Calculations with CHGNet 0.3.0 in the chgnet package determine the biaxial strain in the (001) plane that brings the volume per atom of CdS (zinc blende) to 26.36 Å³ within 0.04 Å³. Calculations can be run at 0, +1, +2 and +3 % and at no other settings.

At +3 %: 26.51 Å³. The result is too high, and stretching a crystal usually gives it more volume. The search therefore continues with +2 %, giving 26.49 Å³.

Still short of the target after a step the right way. At +1 %, further on, the result is 26.27 Å³. Neither +1 % nor +2 %, the two settings whose results enclose 26.36 Å³, is within tolerance. +1 % is closer, giving 26.27 Å³. A straight line between them places the target at approximately +1.4 %.

Below are all runs, in the order they were made.

```
strain (%)  volume per atom (Å³)
3                          26.51
2                          26.49
1                          26.27
```